Searching crystals of space group P4/mmm that contain silver for a given maximum zone-centre phonon frequency without LO shift

Among 13 crystals of space group P4/mmm that contain silver I want to find one with a maximum zone-centre phonon frequency without LO shift of 123.53 cm⁻¹, within 10.00 cm⁻¹. The maximum zone-centre phonon frequency without LO shift is computed with PBE in the unnamed code for one candidate after another.

Each candidate comes with a known mean atomic mass, given in this table.

```
candidate   mean atomic mass (u)
La2MgCdAg4                 105.8
Mg2AgPd                     65.7
Cu2AgSn                     88.4
GaAgTeSe                    96.0
Cd2AgCCl                    76.0
InCu2Ag                     87.4
CaLa2CdAg4                 107.7
NaSc2AgTe4                  91.4
TiAg2MoO6                   45.6
La2TlCdAg4                 128.3
CaAg2IN                     79.3
NiAg                        83.3
ZnAgPt2                    140.9
```

Within crystals of space group P4/mmm that contain silver, earlier results point to a trend: the mean atomic mass and the maximum zone-centre phonon frequency without LO shift mostly move in opposite directions. I choose the next candidate with this in mind. To begin, I calculate Cu2AgSn and obtain a maximum zone-centre phonon frequency without LO shift of 164.69 cm⁻¹. Since the value lies above the target, I choose a crystal with a higher mean atomic mass. This is GaAgTeSe (96.0 u), which gives 148.59 cm⁻¹. From a linear estimate based on the last two results, the target should lie near a mean atomic mass of 107.8 u. The closest remaining candidate is CaLa2CdAg4 (107.7 u). It gives 166.96 cm⁻¹. This goes against the rule of thumb: CaLa2CdAg4 takes me further from the target. So the mean atomic mass is not the whole story, and I keep going. Since the value lies above the target, I choose a crystal with a higher mean atomic mass. This is La2TlCdAg4 (128.3 u), which gives 129.66 cm⁻¹. This is close enough to the target of 123.53 cm⁻¹, so I stop here with this crystal after four runs.